### PtS2 (CdI2 type): finding the biaxial strain in the (0001) plane that gives the wanted band gap

Runs with rev-vdW-DF2 in VASP 6.6.1 are used to pin down the biaxial strain in the (0001) plane at which the band gap of PtS2 (CdI2 type) equals 0.595 eV, to within 0.030 eV. For reference, the available settings are -3.6, -2.4, -1.2 and 0 %, and no others.

At 0 % the calculation returns 0.206 eV. As the opening run used the end-most setting and the result was too low, the search can only go one way from here. -1.2 % gave 0.388 eV. A straight line through the last two runs reaches the target at about -2.6 %. The nearest setting available is -2.4 %, which gives 0.583 eV. This meets the target of 0.595 eV to within the tolerance, and the search ends.